Among 13 crystals that contain tin, a crystal with a band gap of 4.591 eV, within 0.200 eV, was sought by calculating the band gap of one candidate after another with HSE06 in VASP. All calculations start from geometries that had been relaxed with PBEsol. The candidates are listed below together with their known mean atomic masses.

```
candidate	mean atomic mass (u)
Mg4GeSn (P4/mmm)	48
Li2HgSnSe3S (Cm)	75
Si2Ge3Sn (C222_1)	65
Au2Sn (I4/mmm)	171
GeSnTe2 (C2/m)	112
TiSn2O6 (C222)	42
Hf3SnO8 (P-4m2)	65
ZrHfSn2Se8 (C2)	95
Cs4SnTe3S (R3m)	118
Hg2SnS3 (P-3m1)	103
SnPb2Se3 (P-3m1)	128
Sr2CeSnO6 (P4/mmm)	53
CsRbSnI6 (I-4m2)	122
```

Earlier results for crystals that contain tin show that those with a higher mean atomic mass mostly have a smaller band gap, and this trend guided the choice. Starting with CsRbSnI6, the calculation gives a band gap of 0.654 eV. The value being too low, the search turns to TiSn2O6, which has a lower mean atomic mass (42 u). Its calculated value is 4.606 eV. Its result meets the target of 4.591 eV within the tolerance, which identifies it as the crystal sought.